Adjusting pressure to reach a target lattice parameter c in Ba2MgB6O12 (R-3)

This search looks for the pressure that brings the lattice parameter c of Ba2MgB6O12 (R-3) to 16.76 Å within 0.04 Å. All runs use MACE-MPA-0 in MACE 0.3.16. Runs are possible only at the following settings: 0, 1.5, 3 and 4.5 GPa.

Starting at 0 GPa, the calculation gives 17.28 Å. Our value at this stage is too high, and pressure usually shortens the lattice parameters. The next setting is therefore 3 GPa, with a result of 16.74 Å. This lies within the tolerance, so the search ends here. For exactly 16.76 Å, the interpolated setting is about 2.89 GPa.